**Reaching a target maximum zone-centre phonon frequency without LO shift in CrSBr (Pmmn) by varying the strain along [010] under uniaxial stress**

Goal: a maximum zone-centre phonon frequency without LO shift of 395.18 cm⁻¹ for CrSBr (Pmmn), within 3.00 cm⁻¹, by choosing the strain along [010] under uniaxial stress. Method: rVV10, run in the unnamed plane-wave code. Runs are available only at -3, -2, -1 and 0 %.

At 0 %, the first run yields 341.11 cm⁻¹. The search starts at the edge of the range of settings. That first value is already too low. So every remaining candidate lies on one side. Next comes -1 %. The result is 358.71 cm⁻¹. By a linear estimate, the target lies at about -3.1 %. The nearest setting available is -3 %, which yields 394.93 cm⁻¹. The target was 395.18 cm⁻¹. This result lies within the tolerance, so we stop after three runs.